At what biaxial strain in the (100) plane does the minimum direct gap of Ga8Se5S3 (Cm) reach 1.987 eV, within 0.030 eV? To be settled by r2SCAN+D3(BJ) calculations in GPAW 26.7.0. Calculations are limited to the settings -3.6, -2.4, -1.2 and 0 %.

The first calculation, at 0 %, comes out at 1.692 eV. A value below the target at the end of the range leaves only one direction open. The run with -2.4 % comes next and gives 1.942 eV. Still short of the target after the last step, so further in the same direction, to -3.6 %. Result: 2.068 eV. The target of 1.987 eV lies between the results of the neighbouring settings -3.6 % and -2.4 %. Both fall outside tolerance, so the search stops here. -2.4 % is the nearer, at 1.942 eV. A straight line between them meets the target at roughly -2.8 %.